The task is to find the biaxial strain in the (001) plane that brings the band gap of SiGeSn2O8 (Pm) to 2.646 eV, within 0.010 eV. Calculations with G0W0@PBE in VASP answer it. The crystal structures come from an earlier relaxation with PBE. At present the workflow accepts just the settings 0, +0.5, +1 and +1.5 %.

Our first run uses 0 % and returns 2.820 eV. At the outermost setting the first run gives a value that is too high. The remaining candidates all lie on one side, and the next run, with +0.5 %, gives 2.735 eV.

Drawing a straight line through the last two results, we expect the target at about +1.02 %. The closest setting we can use is +1 %, which gives 2.647 eV. The result matches 2.646 eV within the tolerance, and the search stops after three runs.